I want to know at which pressure the density of MgZn3O4 (Cm) comes to 4.972 g/cm³, within 0.010 g/cm³. To find out, I run CHGNet 0.3.0 calculations in the chgnet package. I can only run the calculation at the following settings: 0, 2.5, 5 and 7.5 GPa.

At 0 GPa the calculation gives 4.776 g/cm³. My result is too low at this point. Since pressure raises the density, the next setting should be 5 GPa. It gives 4.971 g/cm³. That meets the tolerance, and the search is complete.